Using PBE in VASP, we look for the pressure that brings the maximum zone-centre phonon frequency without LO shift of SiGeSn2 (P3m1) to 344.3 cm⁻¹, allowing a tolerance of 1.0 cm⁻¹. Calculations are available only at the following settings: 0, 1.5, 3 and 4.5 GPa.

We begin at 0 GPa, where the calculation yields 324.2 cm⁻¹.

A value that is too low at the very end of the range leaves only one direction open. The search accordingly moves to 1.5 GPa, where the result is 334.6 cm⁻¹.

A straight line through the last two runs reaches the target at about 2.9 GPa. The nearest available setting is 3 GPa, which gives 343.7 cm⁻¹.

This meets the target of 344.3 cm⁻¹ within the tolerance, which concludes the search after three runs.